**Finding the biaxial strain in the (0001) plane that gives ZnS (wurtzite) a target mean nearest-neighbour distance**

We want to find the biaxial strain in the (0001) plane at which ZnS (wurtzite) has a mean nearest-neighbour distance of 2.3251 Å, to within 0.0006 Å, using PBEsol in GPAW. Because runs can only be done at 0, +0.75, +1.5 and +2.25 %, the question has to be settled at one of these settings.

A first run at 0 % comes out at 2.3184 Å. Our current value is too low. Physics points the way here: stretching a crystal usually moves its atoms apart. Following that, we moved to +1.5 % and obtained 2.3285 Å. The linear estimate from the last two runs is about +1.00 %. The closest setting we can use is +0.75 %, which yields 2.3254 Å. This lies within the tolerance of the target, so the search ends here, after three runs.

Taken together, the calculations above make up the following sequence of runs.

| strain (%) | mean nearest-neighbour distance (Å) |
|---|---|
| 0 | 2.3184 |
| 1.5 | 2.3285 |
| 0.75 | 2.3254 |